We searched among 11 crystals of space group P4mm for one with a degree of spin polarisation near the Fermi level of 19.8 %, within 2.0 %, calculating the degree of spin polarisation near the Fermi level with WC in FLEUR for one candidate at a time. Structural relaxation had been carried out separately with PBE before the properties were computed. The known values of the mean atomic mass for the candidates are collected in the following table.

```
candidate	mean atomic mass (u)
TiCoNiCu	57
MnFeCo3Ni3	58
Gd2AlCo2As	89
FeNiPtW	123
TiAlNiCu	49
Cd3CoAgPt3	136
La2AlCo2As	83
Sc2V2SiGe	49
Cd3CoAgRu3	101
CrFeNiPt	90
Co3Ni4Cu3	60
```

Earlier results for crystals of space group P4mm show that those with a higher mean atomic mass mostly also have a higher degree of spin polarisation near the Fermi level, and this trend guided the choice among the candidates. The search started with Co3Ni4Cu3, whose degree of spin polarisation near the Fermi level comes out as 54.9 %. As the value lies above the target, the search continued with TiAlNiCu, which has a lower mean atomic mass of 49 u and gives 10.7 %. This is below the target, so we turned to a crystal with a higher mean atomic mass, namely MnFeCo3Ni3 (58 u), which gives 20.8 %. Its value matches the target of 19.8 % within the tolerance, so this is the crystal that was sought.